Among 12 bismuth-doped crystals, I looked for one with a maximum gap near the Fermi level of 2.29 eV, within 0.10 eV, calculating one at a time with HSE06 in the unnamed code. Here is the change in volume per atom for each candidate, taken from earlier calculations:

\begin{tabular}{lrrr}
\hline
candidate & crystal structure & defect & change in volume (\%) \\
\hline
AlAgTe2 & I-42d & Bi-doped, cell of 32 atoms & 0.62 \\
CdGeP2 & I-42d & Bi-doped, cell of 40 atoms & 2.50 \\
TiO2 & I4\_1/amd & Bi-doped, cell of 30 atoms & 4.75 \\
SiO2 & C2/c & Bi-doped, cell of 24 atoms & 4.86 \\
ScTaO4 & P2/c & Bi-doped, cell of 24 atoms & 1.83 \\
Ga4SnSb2Te & I-42m & Bi-doped, cell of 32 atoms & 0.16 \\
PbTiO3 & P2\_1/m & Bi-doped, cell of 30 atoms & 1.11 \\
Hf2CN4 & P-3m1 & Bi-doped, cell of 28 atoms & 2.39 \\
CaAl2O4 & P2\_1/m & Bi-doped, cell of 28 atoms & 3.33 \\
Y2Si2O7 & P2\_1/m & Bi-doped, cell of 44 atoms & 2.06 \\
Ca3SiO & Imma & Bi-doped, cell of 40 atoms & 0.90 \\
Zr3TiO8 & P-43m & Bi-doped, cell of 48 atoms & 1.91 \\
\hline
\end{tabular}

The guide here was a trend from earlier results for bismuth-doped crystals, in which a larger change in volume per atom mostly comes with a larger maximum gap near the Fermi level.

I started with Bi-doped AlAgTe2, which gave 0.95 eV. With the result too low, Bi-doped Hf2CN4 came next because of its larger change in volume per atom (2.39 %). It gave 2.23 eV. Since this is within the tolerance, this crystal is the answer, found after two runs.